Among 10 crystals of space group C2, I searched for one with a minimum direct gap of 0.681 eV, to within 0.100 eV, calculating candidates one by one with PBE+D3(BJ) in CP2K.

The formation energy of each candidate is known from earlier calculations:

```
candidate  formation energy (eV/atom)
GaB5Sb3N3                        0.20
SiGeO4                          −2.10
AlPTe2S2                        −0.30
InB5Sb3N3                        0.24
AlB5Sb3N3                        0.18
K2SnPbO3                        −1.37
AlB5P3N3                        −0.36
SiO2                            −2.69
AlB5As3N3                       −0.15
Bi4S3O3                         −0.75
```

In earlier results for crystals of space group C2, the formation energy and the minimum direct gap mostly move in opposite directions, with a higher formation energy usually meaning a smaller minimum direct gap. This guides my choice.

The first candidate is K2SnPbO3, and its minimum direct gap comes out as 1.150 eV. The result is too high. Next is Bi4S3O3, whose formation energy is higher at −0.75 eV/atom, and it gives 0.987 eV. That is too high, so I take a crystal with a higher formation energy: AlB5P3N3, with −0.36 eV/atom. It gives 1.857 eV. Against the rule of thumb, AlB5P3N3 takes the value further from the target. So the formation energy is not the only factor, and the search continues. To bring the value down I go to a higher formation energy: InB5Sb3N3 at 0.24 eV/atom gives 0.613 eV. So this is the one, found after four runs.